We wish to know the strain along [010] under uniaxial stress at which the minimum direct gap of InSe (C2/m) comes to 0.915 eV, give or take 0.002 eV. Calculations with PBE, carried out in Quantum ESPRESSO 7.5, will settle the question. It should be borne in mind that the atomic positions and cell shapes come from a prior relaxation with PBE+D3(BJ). Runs are available at 0, +0.75, +1.5 and +2.25 % only, so the answer must be sought among these settings.

We begin at 0 % and obtain 1.002 eV.

The opening run, at an extreme setting, gave too high a value. That leaves settings on a single side. Next is +1.5 %, with a result of 0.914 eV.

That result is close enough to the target of 0.915 eV, and the search ends after two runs.